Task: among 15 crystals that contain gold, find one whose minimum optical phonon frequency is 67.5 cm⁻¹, within 5.0 cm⁻¹. Candidates are computed one after another. We use PBEsol in Quantum ESPRESSO 7.5.

The table gives the bulk modulus for each candidate. These values come from earlier calculations.

```
candidate,bulk modulus (GPa)
Ba2AuClO2 (R-3m),46.92
AuSb2 (Pa-3),87.00
YInAu2 (Heusler),106.76
ZrGaAu (half-Heusler),130.65
InAuS2 (R-3m),66.57
RbAuTe (P6_3/mmc),31.64
TiAlAu2 (Heusler),157.64
AuSn (NiAs type),91.10
Li2AuSn (F-43m),66.04
ScAuSn (half-Heusler),102.04
AlAuS2 (R-3m),86.23
TiInAu2 (Heusler),144.85
HfAu2 (I4/mmm),178.83
HfInAu (half-Heusler),126.13
CuAuSn2 (P-3m1),93.01
```

Among crystals that contain gold, a higher bulk modulus mostly goes with a higher minimum optical phonon frequency. Earlier results show this. We use it to pick the next candidate.

First candidate: AlAuS2, with a minimum optical phonon frequency of 87.0 cm⁻¹. The value is too high. We choose InAuS2, whose bulk modulus is lower, at 66.57 GPa. It returns 63.2 cm⁻¹. This crystal fits. The search is complete after two runs.